A band gap of 4.56 eV, to within 0.10 eV, is the aim of a search among 11 crystals that contain carbon. Candidates are calculated one at a time with HSE06 in VASP. All calculations were performed on structures relaxed with PBEsol.

Each candidate is listed below with its mean atomic mass, known in advance.

```json
[
  {"candidate": "Si5CN8", "structure": "F-43m", "mean atomic mass (u)": 18.9},
  {"candidate": "MnCN2", "structure": "P-6m2", "mean atomic mass (u)": 23.7},
  {"candidate": "ScZnAlC2", "structure": "P-4m2", "mean atomic mass (u)": 32.3},
  {"candidate": "Sc2CS", "structure": "P3m1", "mean atomic mass (u)": 33.5},
  {"candidate": "LiC", "structure": "Immm", "mean atomic mass (u)": 9.5},
  {"candidate": "SiSn3C4", "structure": "P-43m", "mean atomic mass (u)": 54.0},
  {"candidate": "Si4GeSnC2", "structure": "I-4", "mean atomic mass (u)": 41.0},
  {"candidate": "NbGaC2", "structure": "P6_3mc", "mean atomic mass (u)": 46.7},
  {"candidate": "Gd4BiSbC4", "structure": "P4/mmm", "mean atomic mass (u)": 100.8},
  {"candidate": "SnC", "structure": "zinc blende", "mean atomic mass (u)": 65.4},
  {"candidate": "TiSi5C6", "structure": "P3m1", "mean atomic mass (u)": 21.7}
]
```

Among crystals that contain carbon, a smaller band gap is mostly seen where the mean atomic mass is higher, according to earlier results. This guides the selection. For SiSn3C4, taken first, the band gap is found to be 2.40 eV. The result falls short of the target, and a candidate with a lower mean atomic mass is therefore chosen, namely Si5CN8 (18.9 u). It yields 3.34 eV. As the value is too low, LiC is calculated next, its mean atomic mass being lower at 9.5 u. The result is 4.58 eV. The target value of 4.56 eV is reached with this crystal, after three runs in total.